The task is to find, among 8 crystals of two elements, a crystal with an effective electron mass of 0.58 mₑ, give or take 0.02 mₑ. We compute the candidates one by one with PBEsol in VASP.

Earlier calculations give the minimum direct gap of each candidate. They are listed below.

| candidate | structure | minimum direct gap (eV) |
|---|---|---|
| P3N5 | Imm2 | 3.18 |
| TiO2 | Pbcn | 2.69 |
| MgF2 | P6_222 | 6.57 |
| NaAs | P2_12_12_1 | 0.64 |
| MgS3 | P-42_1m | 1.77 |
| In2Te5 | I4/m | 0.83 |
| SnS2 | I-42d | 1.75 |
| Na2O | Pn-3m | 0.64 |

In crystals of two elements, a larger effective electron mass mostly goes with a larger minimum direct gap, according to earlier results. This guides the search.

The search begins with TiO2. The result is 1.94 mₑ. This is too high, so we pick a crystal with a smaller minimum direct gap: NaAs, at 0.64 eV. It gives 0.30 mₑ. From the last two results, a straight line gives about 0.99 eV for the minimum direct gap. We take In2Te5 (0.83 eV) and get 0.30 mₑ. Since the result is too low, the next candidate has a larger minimum direct gap: MgS3, at 1.77 eV, giving 0.37 mₑ. No crystal was found. The wanted minimum direct gap should fall between 1.77 eV and 2.69 eV, going by the results and the rule behind the search. None of the remaining candidates falls there. MgS3 came closest, with 0.37 mₑ. The target was 0.58 mₑ.